Matching a target effective hole mass within crystals that contain tantalum

Among 8 crystals that contain tantalum we look for a crystal whose effective hole mass is 1.824 mₑ to within 0.050 mₑ. Each candidate is calculated separately with optB88-vdW, using SIESTA.

Values of minimum direct gap, known from earlier calculations, are as follows for each candidate.

\begin{tabular}{lrr}
\hline
candidate & structure & minimum direct gap (eV) \\
\hline
Li2TaVO6 & R3 & 2.48 \\
TaSbN2O & Fmmm & 0.34 \\
Ta2O5 & Pmm2 & 2.60 \\
KLiTaNbO6 & C2 & 3.69 \\
Ta2Sn2Pb4O13 & Imm2 & 1.75 \\
Li2TaNbO6 & R3 & 3.41 \\
LiTaNbAgO6 & C2 & 2.56 \\
TaBiBr8 & P2/m & 0.66 \\
\hline
\end{tabular}

Earlier results for crystals that contain tantalum show that those with a larger minimum direct gap mostly have a larger effective hole mass. This guides the choice of candidates. The calculation for TaSbN2O, the first candidate, gives an effective hole mass of 0.135 mₑ. The last value is too low. Choosing a larger minimum direct gap leads to Li2TaNbO6, with a minimum direct gap of 3.41 eV, which gives 2.093 mₑ. From a linear estimate, the target corresponds to a minimum direct gap of roughly 2.99 eV. We therefore calculate Ta2O5, whose minimum direct gap of 2.60 eV is nearest to this, and obtain 1.820 mₑ. This crystal is the one sought, and the search ends.